The task is to determine the share of W replaced by Cr at which the lattice parameter a of TaWN2 (P-6m2) reaches 2.9221 Å, within 0.0030 Å. This is addressed by calculations with PET-OMat-S in UPET. Calculations are available only at the following settings: 0, 25, 50, 75 and 100 %.

The first run, at 50 %, gives 2.8949 Å. The value is too low, and one run alone does not indicate the direction of change. A second run at 0 % gives 2.9236 Å.

The result agrees with the target of 2.9221 Å within the tolerance, so no further runs are needed. For reference, interpolation between the runs gives about 2.6 % as the setting for exactly 2.9221 Å.